## Screening of crystals of space group P6_222 that contain silicon by lattice parameter c

Target for this search: a lattice parameter c of 6.5711 Å, within 0.0100 Å, among 9 crystals of space group P6_222 that contain silicon. The candidates are calculated one by one with PET-OMAD-S in UPET. The following table gives the known mean atomic mass of each candidate.

| candidate | mean atomic mass (u) |
|---|---|
| SiO2 | 20.0 |
| SrPt2Si | 126.5 |
| VSi2 | 35.7 |
| CrSi2 | 36.1 |
| TaSi2 | 79.0 |
| NbSi2 | 49.7 |
| MoSi2 | 50.7 |
| TiSi2 | 34.7 |
| WSi2 | 80.0 |

For crystals of space group P6_222 that contain silicon, previous results indicate that the lattice parameter c is mostly larger when the mean atomic mass is higher. This is used to order the candidates. Starting with VSi2, the result was 6.3198 Å. As the value is too low, the search moved to a higher mean atomic mass, choosing MoSi2 (50.7 u). The calculation gave 6.5663 Å. The result matches the target of 6.5711 Å, so this is the crystal that was looked for. The search took two runs.